**Selecting from sheets that contain iodine a crystal with a required electron affinity**

The question in this section is which of 9 sheets that contain iodine has an electron affinity of 4.002 eV, to within 0.090 eV. The electron affinity was calculated one candidate at a time with PBE in Quantum ESPRESSO. Before these calculations, the structures were relaxed using a different method, PBEsol. The following table shows the band gap of each candidate, which was obtained in earlier calculations.

| candidate | band gap (eV) |
|---|---|
| Ge2IBr3 | 2.081 |
| TlI | 2.600 |
| GeI2 | 2.091 |
| PbI2 | 2.542 |
| KI | 4.134 |
| CdI2 | 2.520 |
| GeSnPI | 1.063 |
| SnI2 | 2.024 |
| RbI | 4.019 |

Among sheets that contain iodine, previous results show that the electron affinity is mostly smaller where the band gap is larger, so the choice was guided by the band gap.

1. The search started with RbI, giving an electron affinity of 1.600 eV.
2. The result falls short of the target, so SnI2 was chosen for its smaller band gap (2.024 eV). It gives 3.744 eV.
3. The value is below the target, so the next candidate has a smaller band gap. This is GeSnPI (1.063 eV), which gives 4.041 eV.

As this falls within the tolerance, this crystal is the one sought, and no further crystals were examined.